Goal: find, among 12 crystals with the cubic Laves structure, one with a maximum zone-centre phonon frequency without LO shift of 190 cm⁻¹ (±7 cm⁻¹). Each candidate is calculated in turn with PBEsol in VASP 6.6.1. Known mean atomic mass of each candidate:

```json
[
  {"candidate": "Au2Bi", "mean atomic mass (u)": 201.0},
  {"candidate": "TiMo2", "mean atomic mass (u)": 79.9},
  {"candidate": "HfHg2", "mean atomic mass (u)": 193.2},
  {"candidate": "CaPd2", "mean atomic mass (u)": 84.3},
  {"candidate": "MnCo2", "mean atomic mass (u)": 57.6},
  {"candidate": "YFe2", "mean atomic mass (u)": 66.9},
  {"candidate": "HfV2", "mean atomic mass (u)": 93.5},
  {"candidate": "NaAu2", "mean atomic mass (u)": 139.0},
  {"candidate": "LaPt2", "mean atomic mass (u)": 176.4},
  {"candidate": "SrIr2", "mean atomic mass (u)": 157.4},
  {"candidate": "TaCo2", "mean atomic mass (u)": 99.6},
  {"candidate": "MgAu2", "mean atomic mass (u)": 139.4}
]
```

The choice uses a trend from earlier results for crystals with the cubic Laves structure: where the mean atomic mass is higher, the maximum zone-centre phonon frequency without LO shift is mostly lower.

Starting with MgAu2: 239 cm⁻¹. Since the value is too high, the next candidate is LaPt2, whose mean atomic mass is higher (176.4 u). Result: 208 cm⁻¹. Linear estimate: the target sits at a mean atomic mass near 197.9 u. Of the remaining candidates, Au2Bi (201.0 u) is closest, giving 189 cm⁻¹. That is the one, so no further candidates need to be checked.